### Tuning the volume per atom of Ni3PtGe4 (P4/mmm) by pressure

Using Quantum ESPRESSO 7.5 with PBEsol, I determine at which pressure the volume per atom of Ni3PtGe4 (P4/mmm) is 12.93 Å³, to within 0.05 Å³. The set of settings I can compute is fixed to 0, 5, 10 and 15 GPa, and no other setting can be checked.

The first run, at 0 GPa, gives 13.31 Å³.

The result so far is too high. Since pressure lowers the volume per atom, I move to 10 GPa, which gives 12.58 Å³.

I estimate the target at about 5.2 GPa with a straight line through the previous two runs. Running at 5 GPa, the nearest setting, I obtain 12.91 Å³.

This is within the tolerance, so I stop here.

The following table records each of the runs above, in the order in which they were made.

| pressure (GPa) | volume per atom (Å³) |
|---|---|
| 0 | 13.31 |
| 10 | 12.58 |
| 5 | 12.91 |